# Share of Ag replaced by Fe needed for Ag (fcc) to reach a target volume per atom

For Ag (fcc), the share of Ag replaced by Fe was sought at which the volume per atom equalled 15.081 Å³ to within 0.300 Å³. All runs used PBEsol in GPAW. The available runs covered 0, 25, 50 and 75 %, and nothing in between or beyond.

The search started at 0 %, which gave 16.640 Å³.

The initial setting was at one end of the range, and the result was too high. All remaining candidates lay on one side of it. The next run used 25 % and gave 15.775 Å³.

The last two runs, joined by a straight line, indicated about 45 %. At 50 %, the closest available, the result was 14.287 Å³.

Although 15.081 Å³ fell between the results for 25 % and 50 %, neither was within the tolerance, and these two settings were adjacent. The closest run was 25 %, which gave 15.775 Å³. By linear interpolation, the target corresponded to about 37 %.